### Matching a wanted minimum direct gap within crystals of space group P4mm

The aim is to find, among 12 crystals of space group P4mm, one whose minimum direct gap comes to 2.5 eV, within 0.1 eV. I ran LDA in ABINIT for one candidate at a time. I took the crystal structures as relaxed with PBEsol and did not relax them again. Here are the candidates with their mean atomic mass, which I had before the search.

```
candidate	mean atomic mass (u)
CaTi2PbO6	44
Sr2TiPbO6	53
BaTiO3	47
HfTiPb2O6	74
Cs3TaNb2O9	61
SrHfO3	63
Sr2ZrTiO6	41
K3TaNb2O9	42
TiSnPb2O6	68
CaHf2PbO6	70
ZrTiPb2O6	65
WSO6	39
```

Among crystals of space group P4mm, the earlier calculations mostly pair a higher mean atomic mass with a larger minimum direct gap. I applied this rule only to crystals of space group P4mm when choosing the next candidate.

For the first candidate, ZrTiPb2O6, I obtained 2.8 eV.

Too high. I picked Cs3TaNb2O9 next, with a lower mean atomic mass of 61 u, and obtained 2.5 eV.

This crystal is the one I was looking for, so the search ends here.